The task is to find, among 13 crystals that contain lithium, one whose density is 3.3 g/cm³ to within 0.1 g/cm³. Each candidate is calculated separately with PBE in VASP. For all candidates, the mean atomic mass is known in advance:

| candidate | structure | mean atomic mass (u) |
|---|---|---|
| LiNbO3 | P4/mbm | 29.57 |
| Na3LiC4 | Pmm2 | 15.49 |
| LiCuO | Cmme | 28.83 |
| Li2HfWSe6 | R3 | 85.00 |
| LiSiBO4 | I-4 | 15.69 |
| LiCNO | R3m | 12.24 |
| LiPSe2 | C2/m | 48.96 |
| CaLi2Si | P4/mmm | 20.51 |
| Li3Ge2 | P4/mbm | 33.22 |
| Li2F | CdI2 type | 10.96 |
| Li2Co3NiO8 | R3m | 26.95 |
| NaLiMn2O4 | P2/m | 25.48 |
| Li4B2O5 | C2/c | 11.76 |

For crystals that contain lithium, earlier results show that mean atomic mass and density mostly rise together: a higher mean atomic mass usually means a higher density. The choice follows from this. Our first choice is Li2HfWSe6, and its density is 6.3 g/cm³. The result is above the target. We therefore turn to a crystal with a lower mean atomic mass, namely Li3Ge2 (33.22 u), and obtain 3.3 g/cm³. The search is therefore complete after two runs, and this crystal is the answer.